Here the task is to find, among 13 crystals that contain vanadium, a crystal with an effective hole mass of 6.90 mₑ, within 0.10 mₑ. The effective hole mass is calculated in GPAW 26.7.0 with PBEsol, candidate by candidate.

For each candidate the minimum direct gap is already known from earlier work of this kind and appears in the table that follows.

| candidate | structure | minimum direct gap (eV) |
|---|---|---|
| VCu3Se4 | P-43m | 1.2 |
| TaNb2VO10 | Cm | 1.1 |
| VPO5 | C2/m | 1.9 |
| MgV2O6 | C2/m | 2.7 |
| VCu3S4 | P-43m | 1.4 |
| TaNbV2O10 | Pm | 1.4 |
| LuVO4 | I4_1/amd | 2.9 |
| K2LiVS4 | Fddd | 1.5 |
| TaVS5 | P2_1/m | 0.8 |
| V2O5 | C2/c | 1.4 |
| VCdBiO6 | P-1 | 0.9 |
| VAlC2 | R3m | 1.4 |
| V2PbO6 | Pnma | 2.0 |

Among crystals that contain vanadium, a larger minimum direct gap has mostly gone together with a larger effective hole mass in earlier results, and the choice of candidates follows this trend. First, MgV2O6 is calculated. Its effective hole mass comes out as 3.40 mₑ. Since the value is too low, LuVO4 is chosen next for its larger minimum direct gap of 2.9 eV. It yields 6.88 mₑ. The result agrees with 6.90 mₑ within the tolerance, which identifies this crystal as the one sought.